**Tuning the mean nearest-neighbour distance of ZnO (wurtzite) by biaxial strain in the (0001) plane**

At what biaxial strain in the (0001) plane would the mean nearest-neighbour distance of ZnO (wurtzite) reach 1.9596 Å, within 0.0007 Å? Calculations with LDA in SIESTA were used to find out. Only a fixed set of settings was available for the simulations: 0, +0.75, +1.5 and +2.25 %.

A first calculation at 0 % yielded 1.9448 Å. The value so far was too low. Since stretching a crystal usually moves its atoms apart, the next run used +0.75 %, which gave 1.9493 Å.

The last two runs, joined by a straight line, pointed to roughly +2.47 %. At +2.25 %, the closest setting on offer, the result was 1.9593 Å. That settled it. The result lay within the tolerance, and three runs had been enough.